Choice of biaxial strain in the (001) plane for a target volume per atom in TiTa5Si3C3 (Cm)

For TiTa5Si3C3 (Cm) I look for the biaxial strain in the (001) plane that brings the volume per atom to 13.50 Å³ within 0.01 Å³. The runs are PET-OMAD-S calculations done in UPET 0.3.1. The available settings are limited to -2.25, -1.5, -0.75 and 0 %. No other settings can be run.

I start at 0 % and obtain 13.60 Å³. So far the result is too high. It is known that stretching a crystal usually gives it more volume. This points me to −0.75 %, and that run gives 13.50 Å³. This run settles the question. The setting −0.75 % gives 13.50 Å³.